The goal was to identify which of 11 crystals of three elements has a maximum zone-centre phonon frequency without LO shift of 542 cm⁻¹ to within 20 cm⁻¹. For this purpose, the maximum zone-centre phonon frequency without LO shift was calculated with PBEsol in VASP, one candidate after another. For each candidate, the mean nearest-neighbour distance obtained in earlier calculations is given in the table below.

```
candidate          mean nearest-neighbour distance (Å)
PbSb2O6 (P-31m)                                 2.0702
MgZn3O4 (I-42m)                                 1.9702
Al2PtIr (P4/mmm)                                2.6160
AlAsS4 (I-4)                                    2.2044
SnPb4Se5 (I4/mmm)                               3.0147
Li2HfF6 (P-31m)                                 2.0028
Ca2NF (P-3m1)                                   2.4280
SnSO (P2_13)                                    2.2965
ZnBe3Te4 (R3m)                                  2.4496
Cs2HgTe (Heusler)                               3.8114
NiPdSi2 (P4mm)                                  2.3612
```

Since earlier results for crystals of three elements show that a lower maximum zone-centre phonon frequency without LO shift is mostly found where the mean nearest-neighbour distance is larger, the search was directed accordingly.

We began with Ca2NF, for which the calculation yields 520 cm⁻¹. As the value lies below the target, the search continued with SnSO, which has a smaller mean nearest-neighbour distance of 2.2965 Å and gives 517 cm⁻¹. Unexpectedly in light of the rule of thumb, SnSO brings the value further from the target, implying that more than the mean nearest-neighbour distance is involved. We then continued the search. As the value lies below the target, the search continued with AlAsS4, which has a smaller mean nearest-neighbour distance of 2.2044 Å and gives 448 cm⁻¹. The result for AlAsS4 did not follow the expected trend and moved away from the target, a reminder that the mean nearest-neighbour distance is not all that matters. The search went on from there. As the value lies below the target, the search continued with MgZn3O4, which has a smaller mean nearest-neighbour distance of 1.9702 Å and gives 540 cm⁻¹. This candidate is accordingly the crystal in question, which brought the search to an end.